# The lattice parameter c of Al2O3 (R-3c) as a function of pressure

At which pressure does the lattice parameter c of Al2O3 (R-3c) reach 12.798 Å, within 0.005 Å? We answered this with calculations using LDA in SIESTA 5.4.2. Calculations are available only at 0, 2, 4 and 6 GPa, so the answer is limited to these settings.

Starting at 0 GPa, we obtain 12.864 Å.
It is known that pressure usually shortens the lattice parameters. As the value so far is too high, the search turned to 2 GPa, where the result was 12.830 Å.
A linear estimate from the last two runs points to about 3.9 GPa. We used 4 GPa, as near to this as possible, and found 12.798 Å.
The target, 12.798 Å, is thus reached within the tolerance after three runs, and the search ends.